At which pressure does the density of LiNbO3 (R3c) reach 4.78 g/cm³, within 0.01 g/cm³? Calculations with PBEsol in Quantum ESPRESSO 7.5 answer this. Only the values 0, 1.5, 3 and 6 GPa can be sampled in the calculations.

We start at 0 GPa. The result is 4.67 g/cm³.

The last value was too low. It is known that pressure raises the density. This points to 3 GPa as the next setting. The run gave 4.78 g/cm³.

This meets the target of 4.78 g/cm³ within the tolerance. The search ends.